# Screening crystals of space group Imm2 for minimum direct gap

To find which of 10 crystals of space group Imm2 has a minimum direct gap of 2.7 eV within 0.1 eV, candidates are calculated singly with GLLB-SC in GPAW 26.7.0. The crystal structures were relaxed beforehand with PBEsol.

The table lists the known mean atomic mass of every candidate.

| candidate | mean atomic mass (u) |
|---|---|
| In2BSbAs2 | 85.34 |
| Si7Ge3 | 41.45 |
| SiGe5 | 65.21 |
| AlGa2Sb3 | 88.62 |
| Zn2CdSeS2 | 64.38 |
| Al3AsP2 | 36.30 |
| Al4GaAs5 | 55.23 |
| Al2InP3 | 43.62 |
| Cd5SeS4 | 76.93 |
| B3P2N | 18.06 |

Among crystals of space group Imm2, a higher mean atomic mass has mostly gone with a smaller minimum direct gap in earlier results. The search uses this to pick the next candidate.

1. The first candidate is SiGe5, with a minimum direct gap of 0.8 eV.
2. The target lies above this value, so Al3AsP2, at a lower mean atomic mass of 36.30 u, is calculated next: 2.7 eV.

The crystal matches the target of 2.7 eV. The search ends after two runs.